The aim is to find the biaxial strain in the (0001) plane at which the density of ZnCo3Si5 (P3m1) reaches 4.926 g/cm³, within 0.009 g/cm³. This is determined with GFN1-xTB calculations in tblite. Runs are available at 0, +1.2, +2.4 and +3.6 % and at no intermediate or further settings.

The first calculation is done at +1.2 % and gives 4.984 g/cm³.

So far the result is too high. From physics, stretching a crystal usually lowers its density. Accordingly, +3.6 % was run next, and it gave 4.869 g/cm³.

A linear estimate from the last two results gives about +2.4 %. The closest setting that can be used is +2.4 %, and it gives 4.925 g/cm³.

This is within the tolerance, so the search ends after three runs.